The task is to tune the biaxial strain in the (0001) plane for MoN (P6_3/mmc) until its density is 9.474 g/cm³, give or take 0.020 g/cm³. Each run is an r2SCAN calculation in the unnamed code. Only -2.4, -1.6, -0.8 and 0 % can be used as settings.

First run: 0 %. Result: 9.142 g/cm³. We try -0.8 % next, because the value is too low and stretching a crystal usually lowers its density. The run gives 9.247 g/cm³. From the last two runs, a linear estimate gives about -2.53 %. The closest setting we can use is -2.4 %. This gives 9.466 g/cm³. This meets the target of 9.474 g/cm³. The search took three runs.